Among 17 crystals of space group Imm2, one is wanted with a formation energy of −2.039 eV/atom, give or take 0.080 eV/atom. The formation energy comes from PBEsol calculations in the unnamed code, run for one candidate at a time. Earlier calculations already give the mean nearest-neighbour distance for every candidate, as listed here.

```
candidate       mean nearest-neighbour distance (Å)
Mg2Cd2SiSnO8                                   1.91
GeSn2Pb2                                       2.79
Cu2GeSe2S                                      2.30
TaNb3N4                                        2.19
HfTaMoC3                                       2.21
W4Si3Ge5                                       2.63
GaIn4Sb2P3                                     2.59
Cd4HgSe5                                       2.64
BaSrHf2O6                                      2.18
Ga3SbAsP                                       2.46
Cd3TeSeS                                       2.62
CoNiIrSi6                                      2.32
AlIn2SbP2                                      2.53
Cs5RbO6                                        2.18
K4HfCO6                                        1.94
In3Sb2As                                       2.70
Ti3Al3CoIr2Ru3                                 2.57
```

As a guide, earlier results show that crystals of space group Imm2 with a larger mean nearest-neighbour distance mostly have a higher formation energy.

The search starts with Cd4HgSe5, which gives −0.494 eV/atom. That is above the target. Next comes TaNb3N4, with a smaller mean nearest-neighbour distance of 2.19 Å, and it gives −1.305 eV/atom. Too high. Moving to a smaller mean nearest-neighbour distance, the next choice is K4HfCO6 (1.94 Å), which yields −2.046 eV/atom. This crystal is within the tolerance, and the search is complete.